Task: among 12 crystals of 5 elements, find one with a shear modulus of 43.08 GPa, within 2.00 GPa. Each candidate is calculated in turn with MACE-MPA-0 in MACE 0.3.16. The formation energy of every candidate is known from earlier calculations. Here they are.

| candidate | structure | formation energy (eV/atom) |
|---|---|---|
| Zr2Ni2PtRuSi4 | C222 | -0.83 |
| Zr4Hf2TiNbO16 | Imm2 | -3.39 |
| AlGa2BAs2N2 | P3m1 | -0.25 |
| Al2Ga2GeSb2Te | C2 | -0.16 |
| ZrHfSiSnO8 | I-4m2 | -2.86 |
| BaSrHfRuO6 | F-43m | -2.72 |
| AlGa2In3Cu6O12 | P-31m | -1.43 |
| AlIn3SbAs2P | Pm | -0.25 |
| Al3B3Sb2PN3 | P31m | -0.41 |
| Al2Ga3InAs3N3 | P31m | -0.37 |
| Sc2AlGaCd2O8 | Pm | -2.53 |
| Ga2In2SbAsP2 | Pmm2 | -0.23 |

The rule for crystals of 5 elements is simple. A higher formation energy mostly comes with a lower shear modulus. So formation energy guides the search.

The first candidate is AlGa2BAs2N2. Its shear modulus comes out as 35.76 GPa.

The value is too low. A lower formation energy should help, so we try Zr2Ni2PtRuSi4 (-0.83 eV/atom). It gives 76.84 GPa.

From the last two results, a straight line points to a formation energy near -0.35 eV/atom. Al2Ga3InAs3N3 is nearest among the rest, at -0.37 eV/atom. It gives 35.54 GPa.

A linear estimate from the last two results gives a formation energy of about -0.45 eV/atom. The closest remaining candidate is Al3B3Sb2PN3 (-0.41 eV/atom). Its result is 44.54 GPa.

The result meets 43.08 GPa. This is the crystal we sought, found after four runs.